The band gap of B2PN (P-4m2) as a function of the strain along [001] under uniaxial stress

To determine the strain along [001] under uniaxial stress at which B2PN (P-4m2) attains a band gap of 1.357 eV, within 0.004 eV, a series of G0W0@PBEsol calculations was carried out in VASP 6.6.1. Before the calculations, the structures were relaxed with r2SCAN. Calculations are available only at -1, -0.5, 0, +0.5 and +1 %, so the search is confined to these settings.

The first calculation, at +1 %, gives 1.370 eV. With the first run placed at one end of the range of settings and its result too high, the remaining candidates all lay on one side, and the following run, at +0.5 %, gave 1.350 eV. Between +0.5 % and +1 %, two adjacent settings among those available, the result passes through the target of 1.357 eV without either one falling within the tolerance. Of these, +0.5 % is closer, at 1.350 eV, and linear interpolation suggests the target would be met at about +0.67 %.